From a pool of 9 crystals of three elements, one candidate at a time is calculated with PET-MAD-S 1.6 in UPET, with the goal of finding a mean nearest-neighbour distance of 2.168 Å to within 0.020 Å.

Known values of the mean atomic mass for all candidates are summarised as follows.

| candidate | structure | mean atomic mass (u) |
|---|---|---|
| Ti3WC4 | R-3m | 46.94 |
| Ba4P2O | Cmce | 89.61 |
| SrAl2Ge2 | P-3m1 | 57.37 |
| CaCo2Ge2 | I4/mmm | 60.64 |
| Al2CuPt | P-3m1 | 78.15 |
| Ca2AuN | Cmcm | 72.78 |
| GeSnO4 | I4_1md | 42.56 |
| TiPt3Si4 | Pm | 93.18 |
| CsCuCl2 | Cmcm | 66.84 |

In the case of crystals of three elements, earlier work shows that a higher mean atomic mass is largely associated with a larger mean nearest-neighbour distance, and the search is steered accordingly.

We begin with GeSnO4, for which the mean nearest-neighbour distance is 1.905 Å. With the value too low, a higher mean atomic mass is sought, and SrAl2Ge2 (57.37 u) is selected. It returns 2.687 Å. A linear estimate from the last two results suggests that the target corresponds to a mean atomic mass near 47.54 u. The nearest remaining candidate is Ti3WC4, with 46.94 u, which yields 2.163 Å. The target is reproduced within the tolerance, and this crystal is accordingly selected.